## Finding a target formation energy among crystals that contain vanadium

Among 13 crystals that contain vanadium, we look for one whose formation energy equals -0.663 eV/atom, within 0.100 eV/atom, calculating one candidate after another with PBE in VASP 6.6.1. Earlier calculations give the volume per atom of each candidate, as listed below.

| candidate | structure | volume per atom (Å³) |
|---|---|---|
| TiVCrN3 | P3m1 | 9.1 |
| VGaO4 | Pmc2_1 | 11.5 |
| Tm2HfV2Sb6 | Pmmn | 23.2 |
| V2ZnSe4 | spinel | 21.5 |
| HfVGe | I4/mmm | 16.7 |
| Na2VZnO4 | P-6m2 | 13.4 |
| La2VRuO6 | P4/mmm | 12.3 |
| Li2ScVRh4 | R-3m | 13.9 |
| TaVSe8 | P422 | 22.5 |
| VAg3 | Cu3Au type | 17.6 |
| V4Au2Si5Sn2 | C2/m | 17.0 |
| VAl3O6 | R3 | 9.2 |
| NbVCO | R3m | 10.6 |

Among crystals that contain vanadium, a larger volume per atom mostly goes with a higher formation energy, according to earlier results. The search uses this to choose among the candidates.

We start with La2VRuO6, which gives -2.454 eV/atom.

This is too low, so the next candidate has a larger volume per atom: V2ZnSe4, at 21.5 Å³. It gives -0.650 eV/atom.

That identifies the crystal in question, which ends the search after two runs.